**Finding the share of Si replaced by C that gives Si (diamond) a target volume per atom**

At which share of Si replaced by C does the volume per atom of Si (diamond) come to 9.9 Å³, within 0.7 Å³? Calculations with LDA in CP2K answer this. At present, the runs are limited to 0, 25, 50, 75 and 100 %.

First, at 0 %: 19.6 Å³. With the first run at an extreme setting and a result above the target, there is no room to go further out. The search continues with 50 % and obtains 10.1 Å³. With the target of 9.9 Å³ met within the tolerance, the search ends.